# Which pressure gives WMoTeSe3 (P3m1) the right volume per atom

So, for WMoTeSe3 (P3m1): which pressure brings its volume per atom to 20.21 Å³, to within 0.07 Å³? We'll work it out with PBE+D3(BJ), using GPAW 26.7.0. Keep in mind that the choices are 0, 1.5, 3 and 4.5 GPa. We can't do a run at any other setting.

The first run, at 0 GPa, gives 20.74 Å³. So far the result is too high. The physics helps here: pressure lowers the volume per atom. Following that, we pick 1.5 GPa, which comes out at 20.20 Å³. This is close enough to 20.21 Å³, within the tolerance, so the search is done after two runs.